## Which of the crystals that contain tellurium has the wanted density?

Among 11 crystals that contain tellurium, one with a density of 5.811 g/cm³, within 0.200 g/cm³, is wanted. The calculations are done with PBEsol in VASP, candidate by candidate. Here are the candidates with their mean atomic mass, which is known in advance.

| candidate | structure | mean atomic mass (u) |
|---|---|---|
| Ba3Zr2Te7 | I4/mmm | 124 |
| GeSnTe2 | C2/m | 112 |
| AgTe | zinc blende | 118 |
| Zn4TeS3 | P3m1 | 61 |
| MgCd2Te3 | Imm2 | 105 |
| LuTe | NiAs type | 151 |
| Li2GaPTe | P4/mmm | 48 |
| Na6Te5O | P31m | 66 |
| Hg4TeSeS2 | Amm2 | 134 |
| Zn8Te7Se | Pmm2 | 93 |
| PdPtTe2Se2 | P2/m | 119 |

Among crystals that contain tellurium, earlier results suggest that the density is mostly higher when the mean atomic mass is higher. The search makes use of this trend. First, we calculate PdPtTe2Se2. The result is 8.989 g/cm³. The value lies above the target. We therefore choose a crystal with a lower mean atomic mass, namely Na6Te5O (66 u), which gives 3.612 g/cm³. From a linear estimate, a mean atomic mass of about 88 u should hit the target. Of the remaining crystals, Zn8Te7Se is closest at 93 u, and its result is 5.701 g/cm³. With a result this close to 5.811 g/cm³, this crystal is the answer, found after three runs.